### Finding the biaxial strain in the (001) plane that gives GeO2 (rutile) a specified volume per atom

This problem asks for the biaxial strain in the (001) plane that brings the volume per atom of GeO2 (rutile) to 9.335 Å³, within 0.010 Å³. Each run is a PBEsol calculation in Quantum ESPRESSO 7.5. The settings for which runs can be made are limited to -0.5, 0, +0.5 and +1 %. Values between or beyond these cannot be calculated.

The initial calculation at 0 % yields 9.394 Å³. The result so far is too high, and since stretching a crystal usually gives it more volume, the setting -0.5 % is the appropriate next step. It gives 9.330 Å³. This lies within the tolerance of the target value, and no further runs are needed.